Problem: at which biaxial strain in the (001) plane does the strain normal to the plane of Mg2TeSe (I-42d) reach −3.738 %, to within 0.300 %? This is answered by calculations with PBEsol in the unnamed code. The runs are restricted to -2.4, -1.2, +1.2 and +2.4 %, and no other settings are available.

The first run, at +1.2 %, gives −1.751 %. At present the value is too high. It is known that a crystal that is stretched in a plane usually gets thinner across it, so the search moves to +2.4 %. This gives −3.596 %. That is close enough to the target, so we stop here.